We search 9 crystals that contain niobium for one with a formation energy of -0.66 eV/atom, allowing 0.02 eV/atom either way. Each candidate is calculated on its own, with PET-OMat-S in UPET.

Here is the mean nearest-neighbour distance for each candidate, as found in earlier calculations:

| candidate | mean nearest-neighbour distance (Å) |
|---|---|
| NbP (P6_3/mmc) | 2.46 |
| TaNbV (Imma) | 2.75 |
| HfNb5C5 (Cm) | 2.16 |
| Nb4ZnAl6Ag2Si3 (Pmm2) | 2.65 |
| Nb2AlN (P6_3/mmc) | 2.37 |
| Nb7MoN8 (P2/m) | 2.18 |
| ZrNb3N4 (Pmm2) | 2.23 |
| NbNiSi4 (R-3m) | 2.38 |
| NbP (rock salt) | 2.55 |

Here is a helpful pattern from earlier results: among crystals that contain niobium, the mean nearest-neighbour distance and the formation energy mostly rise together. So we let the mean nearest-neighbour distance guide our choice.

First we calculate Nb4ZnAl6Ag2Si3 and get a formation energy of -0.27 eV/atom. The value is above the target. We move to a smaller mean nearest-neighbour distance and pick NbP (P6_3/mmc), with 2.46 Å, which gives -0.55 eV/atom. With a straight line through the last two results, the target should be at a mean nearest-neighbour distance of about 2.39 Å. Nearest to that among the rest is NbNiSi4, at 2.38 Å, which gives -0.28 eV/atom. NbNiSi4 moved us away from the target, which the rule of thumb did not predict. This shows that the mean nearest-neighbour distance is only part of the story. We continue the search. We are above the target, which points to a smaller mean nearest-neighbour distance. The next candidate is HfNb5C5, with a mean nearest-neighbour distance of 2.16 Å, and it gives -0.67 eV/atom. We have found our crystal, so the search is finished.